# Tuning the volume per atom of MgZnO2 (P3m1) by strain along [0001] under uniaxial stress

Task: find the strain along [0001] under uniaxial stress at which MgZnO2 (P3m1) has a volume per atom of 11.99 Å³ ± 0.01 Å³, using PBEsol in VASP. No setting other than -3, -1.5, 0, +1.5 and +3 % can be run.

The run at 0 % comes first and returns 11.86 Å³. The current result is too low. Because stretching a crystal usually gives it more volume, the step goes to +1.5 %. It gives 11.92 Å³. A straight line through the last two results points to roughly +3.2 %. We take +3 %, the nearest setting available, and get 11.99 Å³. The result is close enough to 11.99 Å³, and the search ends here.

Below are the runs described above, in order of execution.

| strain (%) | volume per atom (Å³) |
|---|---|
| 0 | 11.86 |
| 1.5 | 11.92 |
| 3 | 11.99 |